The task is to find, among 11 films with (0001) faces, a crystal with a net spin moment per atom of 0.7 μB within 0.1 μB. We calculate one candidate after another with PBE, using SIESTA. Before these calculations, we relax the crystal structures with PBEsol.

The table below lists the density of states near the Fermi level for each candidate, taken from earlier calculations.

| candidate | crystal structure | film | DOS within 0.2 eV of the Fermi level (states/eV per atom) |
|---|---|---|---|
| Fe2O3(0001) | R-3c | 8.8 Å | 0.8 |
| Co2Pd(0001) | – | 12 Å, Pd at the surface | 0.9 |
| Ta5Al6Co9(0001) | – | 10 Å, Al at the surface | 0.7 |
| Co2Ir(0001) | – | 12 Å, Ir at the surface | 1.0 |
| Fe3Sn(0001) | P6_3/mmc | 8.5 Å | 0.8 |
| V2O3(0001) | R-3c | 4.7 Å | 0.6 |
| Co2Ru(0001) | – | 12 Å, Ru at the surface | 1.1 |
| MnFe2(0001) | P-3m1 | 4.8 Å | 1.0 |
| VAlO3(0001) | R-3 | 9.1 Å | 0.7 |
| Co(0001) | P6_3/mmc | 6.0 Å | 1.2 |
| Ta5Co9Ag6(0001) | – | 10 Å, Ag at the surface | 0.7 |

The choice follows a trend from earlier results. In films with (0001) faces, the net spin moment per atom is mostly larger when the density of states near the Fermi level is higher.

Our first calculation treats Fe3Sn(0001) and gives a net spin moment per atom of 1.7 μB. Since the last value is too high, the next candidate is V2O3(0001), with a lower density of states near the Fermi level of 0.6 states/eV per atom. We obtain 0.8 μB. The search stops here, after two runs, because this crystal meets the target closely enough.